## Adjusting the share of As replaced by Sb until Mg3As2 (Pn-3m) has the wanted volume per atom

For Mg3As2 (Pn-3m), I look for the share of As replaced by Sb at which the volume per atom comes to 28.891 Å³, within 0.300 Å³, using r2SCAN in VASP. Keep in mind that the setup allows 0, 25, 50, 75 and 100 % and nothing else.

The first result, at 50 %, is 25.941 Å³. That is too low, and one run does not tell me which way to go, so I make a second run at 75 %. It gives 27.420 Å³. Drawing a straight line through the last two results, I expect the target near 100 %. I run the nearest available setting, 100 %, and get 28.998 Å³. With 28.998 Å³ at 100 %, the target is met after three runs.